The aim was to find the strain along [1-100] under uniaxial stress that brings the mean nearest-neighbour distance of Ti2AlC (P6_3/mmc) to 2.260 Å, within a tolerance of 0.001 Å, on the basis of PBEsol calculations carried out in VASP. Runs can be carried out only at -3, -2, -1 and 0 %, with no intermediate settings.

The search starts at 0 % with a result of 2.285 Å.

It is known that stretching a crystal usually moves its atoms apart. As the value reached so far is too high, the search moves to the side this points to, where -1 % gives 2.277 Å.

From a straight line through the last two points, the target should lie at roughly -3.1 %. The run at -3 %, the nearest setting available, yields 2.260 Å.

The value is within the tolerance, which ends the search.